# A target maximum gap near the Fermi level among point defects in crystals that contain germanium

I wanted to find which of 15 point defects in crystals that contain germanium has a maximum gap near the Fermi level of 0.840 eV, within 0.070 eV, calculating the maximum gap near the Fermi level for one candidate at a time with GFN1-xTB in tblite 0.8.0.

From earlier calculations I already have the distance to the site's neighbours for every candidate, as shown in the following table.

\begin{tabular}{lrrr}
\hline
candidate & crystal structure & defect & mean distance to neighbours (Å) \\
\hline
Si3Ge & R3m & Sb-doped, +4.5\% biaxial strain in the (0001) plane, cell of 28 atoms & 2.68 \\
Si4GeC5 & I-4m2 & Sb-doped, cell of 50 atoms & 2.11 \\
Si5Ge2 & Imma & 12.5\% C & 2.14 \\
Si3Ge6Sn & Cm & As-doped, cell of 30 atoms & 2.50 \\
Si2Ge & Cm & 3.12\% P & 2.40 \\
SiGe5 & Imm2 & B-doped, +1\% biaxial strain in the (001) plane, cell of 30 atoms & 2.17 \\
GeSiC2 & R3m & Al-doped, cell of 28 atoms & 2.09 \\
Si3Ge2 & R3m & As-doped, cell of 40 atoms & 2.55 \\
Si7Ge3 & R3m & Ga-doped, cell of 30 atoms & 2.53 \\
Si3Ge4 & R3m & Sn-doped, cell of 42 atoms & 2.64 \\
SiGe & Imm2 & P-doped, +1.2\% biaxial strain in the (110) plane, cell of 32 atoms & 2.39 \\
Si7Ge8Sn & Cm & Sb-doped, cell of 32 atoms & 2.66 \\
SiGe5C6 & P31m & 6.67\% Al & 2.06 \\
Si9Ge5 & R3m & 3.7\% Sb & 2.64 \\
Si2GeN4 & Pm & In-doped, cell of 28 atoms & 2.10 \\
\hline
\end{tabular}

Earlier results for point defects in crystals that contain germanium show that those with a larger distance to the site's neighbours mostly have a smaller maximum gap near the Fermi level. I use this to guide the choice.

My first calculation was for Si2Ge with 3.12% P. It gave 0.290 eV. The result is below the target. Next came B-doped SiGe5, with a smaller distance to the site's neighbours of 2.17 Å, which gave 0.214 eV. The result for B-doped SiGe5 moved away from the target, against the rule of thumb, so distance to the site's neighbours alone does not settle the matter. I continued the search. To bring the value up, I picked SiGe5C6 with 6.67% Al, with a smaller distance to the site's neighbours (2.06 Å), and got 0.875 eV. That matches the target of 0.840 eV within the tolerance, so this is the crystal I was after.